## Finding a crystal with the wanted band gap among crystals that contain beryllium

We search 11 crystals that contain beryllium for one with a band gap of 1.63 eV, within 0.10 eV, and calculate each candidate in turn with HSE06 in VASP. All structures come from a prior relaxation with PBE. The table lists the mean atomic mass of each candidate, which is already known.

| candidate | structure | mean atomic mass (u) |
|---|---|---|
| LiBeP | P4/nmm | 15.6 |
| K4BeAsP | R3m | 38.8 |
| CsBe2BO3F2 | R32 | 27.5 |
| BeTe | wurtzite | 68.3 |
| Be4Se3S | P-43m | 38.1 |
| BeCdHgTe3 | P3m1 | 117.5 |
| Be2AlN2Cl | P-6m2 | 18.1 |
| BeSnAs2 | R3m | 69.4 |
| ZnBe2Cd3Se5S | P3m1 | 70.6 |
| ZnBeS2 | P-4m2 | 34.6 |
| Be4TeSe7 | F-43m | 59.7 |

For crystals that contain beryllium, earlier results link a higher mean atomic mass to a smaller band gap in most cases, and we pick candidates accordingly.

We begin with CsBe2BO3F2 and obtain a band gap of 7.66 eV. We need a lower result, so we take BeCdHgTe3, with a higher mean atomic mass of 117.5 u. The calculation gives 1.10 eV. The value falls short, and ZnBe2Cd3Se5S (mean atomic mass 70.6 u, which is lower) comes next, giving 1.67 eV. This is the crystal we look for, and no further candidates are needed.